Sought: which of 11 crystals that contain carbon has an effective hole mass of 2.161 mₑ, within 0.070 mₑ. The effective hole mass is calculated with PBEsol in Quantum ESPRESSO 7.5, one candidate at a time. The candidates and their band gap, taken from earlier calculations:

```
candidate             band gap (eV)
K2CaC2O6 (R-3m)               4.427
LiCO2 (P2_1/c)                3.274
TiSi3C4 (P-4m2)               0.974
BaCO3 (R3m)                   4.520
Si5SnC6 (P3m1)                0.795
TiSi2C3 (P6_3mc)              1.093
SiC3N4 (Pm)                   1.303
GaC2N (P222_1)                0.627
SiC (wurtzite)                2.126
CuTeCN (R3m)                  1.291
MgBeC (half-Heusler)          0.864
```

Earlier results for crystals that contain carbon show that those with a larger band gap mostly have a larger effective hole mass. This was used to guide the choice.

A first calculation, for GaC2N, gives 0.397 mₑ. Below target, so the next candidate has a larger band gap: K2CaC2O6 at 4.427 eV, giving 2.204 mₑ. The crystal sought has been found.